I searched 8 single layers for an effective electron mass of 0.24 mₑ, allowing 0.01 mₑ either way, calculating one candidate at a time with TPSS in VASP. The structures used here had already been relaxed with r2SCAN.

From earlier calculations I already have the band gap of every candidate. They are listed here:

```json
[
  {"candidate": "Al2In2SeS3", "band gap (eV)": 2.305},
  {"candidate": "Ga2In2SeS3", "band gap (eV)": 2.018},
  {"candidate": "BiSbTe3", "band gap (eV)": 0.833},
  {"candidate": "AlGaIn2SeS3", "band gap (eV)": 2.165},
  {"candidate": "Al3GaIn4Se2S6", "band gap (eV)": 2.227},
  {"candidate": "AlGa3In4Se2S6", "band gap (eV)": 2.102},
  {"candidate": "BiSbSe3", "band gap (eV)": 0.695},
  {"candidate": "BiSbS3", "band gap (eV)": 0.928}
]
```

Among single layers, the earlier calculations mostly pair a larger band gap with a larger effective electron mass. I applied this rule only to single layers when choosing the next candidate. For the first candidate, BiSbTe3, I obtained 0.10 mₑ. The result was below the target, so the next run was BiSbS3, with its larger band gap of 0.928 eV. It gave 0.21 mₑ. Since the result was too low, the next candidate needed a larger band gap. I chose Ga2In2SeS3, with 2.018 eV, and got 0.22 mₑ. That is too low, so I moved to a crystal with a larger band gap: AlGa3In4Se2S6, at 2.102 eV. It gave 0.24 mₑ. That matches the target of 0.24 mₑ within the tolerance, which makes this crystal the one sought. The search took four runs.